This section looks for the pressure that gives Na2TaNbO6 (Pmm2) a lattice parameter c of 4.022 Å, allowing a tolerance of 0.007 Å. The calculations were carried out with LAK in VASP. Only a fixed set of settings was available for the calculations, namely 0, 3, 6, 9 and 12 GPa, so the answer has to be one of these.

The first run, at 0 GPa, gives 4.108 Å. It is known that pressure usually shortens the lattice parameters. As the result up to this point was too high, this pointed towards 3 GPa, which gave 4.054 Å. The last two runs, joined by a straight line, point to about 4.8 GPa. At 6 GPa, the closest setting to that, the value is 4.020 Å. This is within the tolerance, so the search ended here.

The following table brings together all of the runs, listed in the order they were completed.

```
pressure (GPa)  c (Å)
0               4.108
3               4.054
6               4.020
```